Pressure and the lattice parameter a of RhO2 (rutile)

In this example, runs with PBEsol in Quantum ESPRESSO are made at different settings of pressure until the lattice parameter a of RhO2 (rutile) lies within 0.002 Å of 4.455 Å. Only the settings 0, 1.5, 3 and 6 GPa can be computed.

A first calculation at 0 GPa gives 4.476 Å.

So far the value is too high. It is known that pressure usually shortens the lattice parameters. The search therefore moves to 3 GPa, with the result 4.456 Å. Since this value is within the tolerance, no further run is needed. In total, the search took two runs.